**Which strain along [100] under uniaxial stress gives Si3Ge (Fmm2) the wanted minimum direct gap**

The question here is which strain along [100] under uniaxial stress brings the minimum direct gap of Si3Ge (Fmm2) to 0.17 eV, within 0.02 eV. I ran revPBE in GPAW to find it. I used structures relaxed with r2SCAN as input for these calculations. The available runs cover -1, 0, +1 and +2 % and nothing in between.

My first calculation is at 0 %. It gives 0.48 eV.

Since the result is too high and one point gives no direction, I add a run at -1 %. It gives 0.65 eV.

A linear estimate gives about +1.8 %. The nearest available setting is +2 %, and there the value is 0.18 eV.

This result meets the target within the tolerance, and three runs were enough.